Which of 13 crystals that contain zirconium has a maximum zone-centre phonon frequency without LO shift of 218 cm⁻¹, to within 6 cm⁻¹? We calculate the maximum zone-centre phonon frequency without LO shift one candidate at a time with PBE+D3(BJ) in the unnamed plane-wave code.

The bulk modulus of each candidate is known from previous calculations and is given in the table.

| candidate | bulk modulus (GPa) |
|---|---|
| Zr2SeS3 (P3m1) | 38.5 |
| ZrNb2SnS8 (P3m1) | 43.2 |
| ZrPtSe2S2 (P-3m1) | 45.5 |
| Zr2Se3S (P-3m1) | 41.1 |
| Zr3HfSe8 (P-3m1) | 36.8 |
| ZrTi2SnTe8 (P2/m) | 35.8 |
| Zr2Se3S (P3m1) | 36.8 |
| ZrPtS4 (P2/c) | 38.0 |
| ZrTiTe2N (R3m) | 63.5 |
| ZrHf2Te3Se3 (P3m1) | 31.3 |
| ZrHfI8 (P2) | 11.4 |
| ZrHfCl8 (P2) | 10.8 |
| ZrHf2Se5S (P3m1) | 37.0 |

Earlier work on crystals that contain zirconium shows that their maximum zone-centre phonon frequencies without LO shift mostly grow with their bulk moduli, so the bulk modulus of a candidate is a fair guide to its maximum zone-centre phonon frequency without LO shift. The search begins with Zr2Se3S (P3m1). Its calculated maximum zone-centre phonon frequency without LO shift is 311 cm⁻¹. Since the value is too high, we move to ZrHfI8, which has a lower bulk modulus (11.4 GPa). The result is 219 cm⁻¹. The search ends here, since this crystal is the one sought.